The runs below search 13 films that contain silicon for one with an ionisation energy of 4.94 eV, within 0.20 eV. Candidates are taken in turn, and each is calculated with HSE06 in VASP 6.6.1. Structural relaxation was done in a separate, earlier step with PBE, and the values here were computed on the resulting structures. Earlier calculations give the band gap of each candidate, and these values are listed in the following table.

```
candidate        crystal structure                   film  band gap (eV)
TiSiO4(010)                   Cmmm                 15.9 Å            2.4
SiGeN2O(010)                    Cm                  4.5 Å            1.9
SiGe2Sn(100)                  C2/m       20.5 Å, H-capped            0.7
Si3GeSn2(11-20)               P3m1        6.3 Å, H-capped            2.1
Mg2SiSnN4(100)                 I-4                  4.7 Å            1.6
Si2GeN4(100)                P2_1/m                 13.5 Å            2.1
Si2GeSn(11-20)                P3m1        4.1 Å, H-capped            3.5
Si4SO7(010)                      –  9 Å, S at the surface            2.2
SiCO4(110)                  C222_1                  4.5 Å            8.3
SiO2(100)                 P4_12_12                 10.2 Å            3.8
BeSiN2(110)                  I-42d                 10.1 Å            3.7
Si4GeSn(010)                  Imm2        6.1 Å, H-capped            1.8
SiGeO4(010)                   Cmmm                 12.4 Å            3.8
```

Earlier results for films that contain silicon show that those with a larger band gap mostly have a higher ionisation energy, and this guided the choice of candidates.

1. A first calculation, for TiSiO4(010), returns 8.59 eV.
2. Since the value lies above the target, the search moves to a smaller band gap and takes SiGe2Sn(100) (0.7 eV), which yields 4.64 eV.
3. According to a linear estimate based on the last two results, a band gap of about 0.8 eV should meet the target. Of the remaining candidates, Mg2SiSnN4(100) lies closest at 1.6 eV, and the calculation returns 5.03 eV.

This crystal is therefore the one the search was looking for, found after three runs.